Search over pressure for a target volume per atom in CsBr (CsCl type)

Task for CsBr (CsCl type): tune the pressure until the volume per atom hits 31.995 Å³, within 0.400 Å³. All runs use PET-OMAD-S in UPET. The only settings we can calculate are 0, 2, 4 and 8 GPa.

First run at 8 GPa: 29.335 Å³. The current value is too low. Because pressure lowers the volume per atom, the search continues with 2 GPa and gets 34.444 Å³. A straight line through the last two runs reaches the target at about 4.9 GPa. The nearest available setting is 4 GPa, and it gives 32.209 Å³. That is within the tolerance. The search takes three runs in total.